## Volume per atom of ZrHfGe2O8 (P2) as a function of biaxial strain in the (100) plane

The task is to locate the biaxial strain in the (100) plane for which the volume per atom of ZrHfGe2O8 (P2) equals 12.29 Å³, with a tolerance of 0.01 Å³. All runs use PBEsol in ABINIT. Calculations are available only at -1, -0.5, 0, +0.5 and +1 %, so the question can be answered only for these settings.

The search begins at 0 %, where the result is 12.20 Å³. As the result is too low and stretching a crystal usually gives it more volume, the search moves to +0.5 %. That run gives 12.24 Å³. According to a linear estimate from the last two runs, the target lies at about +1.12 %. A run at the nearest available setting, +1 %, gives 12.29 Å³. This lies within the tolerance, and the search ends.